At which biaxial strain in the (001) plane does the mean nearest-neighbour distance of Co3Ni3Sn4S4 (Cm) come to 2.2850 Å? The tolerance is 0.0007 Å. To answer this, I ran PBEsol calculations in the unnamed code. Runs are possible only at the following settings: -1.6, -0.8, 0, +0.8 and +1.6 %.

The first run, at 0 %, gives 2.2888 Å. So far the result is too high. Since stretching a crystal usually moves its atoms apart, the next setting should be -1.6 %. The run with -1.6 % gives 2.2763 Å.

A straight line through the last two runs reaches the target at about -0.49 %. The nearest available setting is -0.8 %. It gives 2.2847 Å. The target of 2.2850 Å is met within the tolerance. The search took three runs.

The following table gives each run in the order of calculation.

```json
[
  {"strain (%)": 0, "mean nearest-neighbour distance (Å)": 2.2888},
  {"strain (%)": -1.6, "mean nearest-neighbour distance (Å)": 2.2763},
  {"strain (%)": -0.8, "mean nearest-neighbour distance (Å)": 2.2847}
]
```